**Searching among crystals of space group Pmc2_1 that contain nickel for a given minimum optical phonon frequency**

One of 9 crystals of space group Pmc2_1 that contain nickel is wanted whose minimum optical phonon frequency is 44.63 cm⁻¹ within 2.00 cm⁻¹. The minimum optical phonon frequency comes from MACE-MPA-0 runs in MACE 0.3.16, one crystal per run.

Table: volume per atom of each candidate, from earlier calculations.

```
candidate   volume per atom (Å³)
GaNi2As                   13.865
AlNi2As                   13.664
NiIrSi2                   13.305
NiPdSiGe                  14.175
ZrNiSi2                   14.968
ScTaGa2Ni2                15.027
NiIrSiGe                  14.087
Ni2SiGe                   12.867
NiRuGe2                   14.396
```

Guide for the choice: in earlier results for crystals of space group Pmc2_1 that contain nickel, the minimum optical phonon frequency was mostly lower where the volume per atom was larger.

The first candidate is Ni2SiGe, with a minimum optical phonon frequency of 121.39 cm⁻¹. Too high, so next comes a crystal with a larger volume per atom: ScTaGa2Ni2, at 15.027 Å³. It gives 44.23 cm⁻¹. That is the crystal sought. Search complete after two runs.